Which of 9 crystals that contain arsenic comes to a transverse speed of sound of 2.613 km/s, within 0.020 km/s, is found by calculating the candidates one after another with PET-OMat-S+D3(BJ) in UPET.

Earlier calculations already provide the volume per atom of each candidate, as listed below.

```
candidate             volume per atom (Å³)
Ga2In2Sb2AsP (Pm)                    27.90
AlInSbAs (Pm)                        28.62
AlGa2In3As6 (P1)                     25.57
Ga2AsP (P-4m2)                       21.51
Ga4InSbAs4 (R3m)                     25.24
Al2In4As3P3 (Cm)                     25.01
In4CuAgAs2Te4 (C222)                 30.51
In8As5P3 (Pm)                        27.42
AlGaSbAs (Pm)                        25.88
```

Earlier results for crystals that contain arsenic show that those with a larger volume per atom mostly have a lower transverse speed of sound. This trend guides the choice among the candidates. First in line is Ga2AsP, with a result of 3.051 km/s. The result is above the target. Turning to a crystal with a larger volume per atom, we pick Ga4InSbAs4 (25.24 Å³) and get 2.420 km/s. A linear estimate from the two latest results suggests a volume per atom of roughly 24.10 Å³. Among those not yet tried, Al2In4As3P3 is nearest, with 25.01 Å³. Its result is 2.608 km/s. With this, the target of 2.613 km/s is met within the tolerance, and the search among the crystals is over.